We look for the biaxial strain in the (0001) plane at which MoN (P6_3/mmc) has a volume per atom of 9.64 Å³, within 0.02 Å³, and run LDA calculations in Quantum ESPRESSO 7.5 to find it. The data set contains runs at -1, 0, +1 and +2 % only.

A first run at +2 % returns 9.92 Å³. So far the result is too high. Because stretching a crystal usually gives it more volume, the next run uses 0 % and obtains 9.65 Å³. With this result inside the tolerance, the search is complete.